This entry searches 10 crystals of four elements for one with a Young's modulus of 70.4 GPa, within 5.0 GPa. Each candidate is calculated in turn with PET-OMat-S in UPET. The mean nearest-neighbour distance of each candidate comes from earlier calculations and is collected in the following table.

<table>
<tr><th>candidate</th><th>structure</th><th>mean nearest-neighbour distance (Å)</th></tr>
<tr><td>Li2La2GaIn11</td><td>Fmm2</td><td>3.188</td></tr>
<tr><td>Mn2Co2SbAs</td><td>P-4m2</td><td>2.431</td></tr>
<tr><td>VGaSiC</td><td>P3m1</td><td>2.022</td></tr>
<tr><td>LuTaP2Cl2</td><td>R-3m</td><td>2.587</td></tr>
<tr><td>CaSc2GeO6</td><td>Fm-3m</td><td>2.212</td></tr>
<tr><td>Co3NiSi2Ge2</td><td>Pm</td><td>2.306</td></tr>
<tr><td>GaTlAsP</td><td>Pmm2</td><td>2.507</td></tr>
<tr><td>NaTiIN</td><td>R3m</td><td>2.466</td></tr>
<tr><td>GaIn3Bi3As</td><td>Pmm2</td><td>2.821</td></tr>
<tr><td>ZrSi3Ge2N8</td><td>R-3m</td><td>1.917</td></tr>
</table>

Among crystals of four elements, a larger mean nearest-neighbour distance has mostly gone with a lower Young's modulus in earlier results. That is a useful guide for picking the next candidate.

Starting with Co3NiSi2Ge2, the calculation gives 182.9 GPa. To bring the value down, a crystal with a larger mean nearest-neighbour distance is needed. LuTaP2Cl2, with a mean nearest-neighbour distance of 2.587 Å, gives 46.1 GPa. A linear estimate from the last two results points to a mean nearest-neighbour distance of about 2.537 Å. GaTlAsP, at 2.507 Å, is the nearest of those left, and its result is 71.8 GPa. The result falls within the tolerance, so this crystal is the answer and no more candidates need checking.